The aim is to identify, from 12 point defects in crystals that contain silicon, a crystal whose maximum gap near the Fermi level equals 0.6 eV with a tolerance of 0.1 eV. Candidates are calculated one after another with PBEsol in GPAW. Earlier calculations provide the distance to the site's neighbours for every candidate, as summarised in the following table.

| candidate | crystal structure | defect | mean distance to neighbours (Å) |
|---|---|---|---|
| Ru2Si3 | P-4c2 | 12.5% Co | 2.3580 |
| SnSiO4 | Cmmm | Al-doped, +1% biaxial strain in the (001) plane, cell of 24 atoms | 1.9473 |
| HfSi4GeN8 | F-43m | 12.5% O | 2.0266 |
| SiS2 | P2_1/c | Bi-doped, cell of 36 atoms | 2.6167 |
| SiGe2 | Imma | Al-doped, cell of 30 atoms | 2.4517 |
| SiGe | zinc blende | 3.7% Bi | 2.6734 |
| Si2GeN4 | P2_1/m | V-doped, cell of 28 atoms | 1.8455 |
| Si4Ge5Sn | Cm | Bi-doped, cell of 30 atoms | 2.7279 |
| Si | diamond | B-doped, cell of 32 atoms | 2.0559 |
| Zn4SiGeO8 | P3m1 | F-doped, cell of 28 atoms | 1.6736 |
| SiGe5N8 | Pm | Ce-doped, cell of 28 atoms | 2.1433 |
| Si9Sn | I-4m2 | Bi-doped, cell of 50 atoms | 2.6423 |

Among point defects in crystals that contain silicon, previous calculations show that a larger distance to the site's neighbours generally accompanies a smaller maximum gap near the Fermi level. The selection is informed by this correlation. The first candidate, V-doped Si2GeN4, gives a maximum gap near the Fermi level of 1.6 eV. Since the result lies above the target, the next candidate should have a larger distance to the site's neighbours. The choice is Ru2Si3 with 12.5% Co (2.3580 Å), giving 0.5 eV. The target is reproduced within the tolerance, and this crystal is accordingly selected.